**Screening of crystals that contain zinc for a target maximum zone-centre phonon frequency without LO shift**

The aim was to identify, among 8 crystals that contain zinc, a crystal whose maximum zone-centre phonon frequency without LO shift equals 260.8 cm⁻¹ to within 10.0 cm⁻¹. Calculations at the SevenNet-l3i5 level were run with SevenNet 0.13.0 for one candidate at a time. The mean atomic mass was available for every candidate in advance and is tabulated below.

```
candidate   structure  mean atomic mass (u)
Zn4Cu2AuRh       Pmmm                    86
Na2MnZnO4       P-6m2                    29
Mg4ZnO5          R-3m                    24
ZnCd5Se5S          Pm                    88
ZnAlCuAs2        Pmmm                    61
ZnGa2PbO6       P-6m2                    51
ZnP4           P2_1/c                    38
Mg2ZnGeO4        P4mm                    31
```

The selection is guided by earlier results for crystals that contain zinc, in which a higher mean atomic mass mostly went with a lower maximum zone-centre phonon frequency without LO shift. For ZnP4, calculated first, the result was 412.5 cm⁻¹. Since the last result was too high, a candidate with a higher mean atomic mass was taken. For ZnAlCuAs2 (61 u), 260.2 cm⁻¹ was obtained. This crystal meets the tolerance and is recorded as the result of the search, which required two runs.